At which share of Hf replaced by Nb does the lattice parameter a of Hf3Si2 (P4/mbm) reach 6.9778 Å, within 0.0005 Å? We answer this with PBEsol calculations in the unnamed plane-wave code. Runs are restricted to 0, 2.78, 4.17 and 8.33 %, and no other settings can be requested.

The search begins at 8.33 %, with a result of 6.9631 Å. 4.17 % is tried next and gives 6.9637 Å. It was the only direction left, because the first run used an extreme setting and its value was too low.

The last step went the right way but not far enough, so the next run is at 0 %. It gives 6.9791 Å. The runs at 0 % and 4.17 % lie on either side of the target. A run at 2.78 % in between gives 6.9779 Å. With this result inside the tolerance, the search is complete.